Which of 12 crystals of four elements has a formation energy of -1.294 eV/atom, to within 0.100 eV/atom? Candidates are calculated one after another with PBEsol in Quantum ESPRESSO.

The mean nearest-neighbour distance of each candidate is known from earlier calculations and is listed below.

```
candidate           mean nearest-neighbour distance (Å)
TiZn2SnO6 (R3)                                     1.96
ZnCu2SiTe4 (I-42m)                                 2.55
RbLiTa2O6 (Pmm2)                                   2.03
BaSrHN (Cm)                                        2.61
Sr2TiRuO6 (P4/mmm)                                 2.10
Al2GaBiAs2 (I-4m2)                                 2.52
BeCd2Te2Se (I-4m2)                                 2.56
CoHgPb2O4 (P4/mmm)                                 2.17
TiNbCN (I-4m2)                                     2.14
CdCu2GeSe4 (I-4)                                   2.41
ScAlIn2N4 (I-4m2)                                  2.14
MgZnGe2O4 (P3m1)                                   2.01
```

In earlier results for crystals of four elements, those with a larger mean nearest-neighbour distance have, for the most part, a higher formation energy. The selection of candidates takes this into account. ZnCu2SiTe4 is taken as the starting candidate, and its formation energy is found to be -0.114 eV/atom. With the value too high, CoHgPb2O4 is chosen next for its smaller mean nearest-neighbour distance of 2.17 Å. The calculation returns -0.810 eV/atom. Too high, so RbLiTa2O6 is tried next, with a smaller mean nearest-neighbour distance of 2.03 Å. Its result is -2.688 eV/atom. Too low. The search turns to TiNbCN, whose mean nearest-neighbour distance of 2.14 Å is larger, and finds -1.227 eV/atom. This is close enough to the target of -1.294 eV/atom, and the search concludes with this crystal after four runs.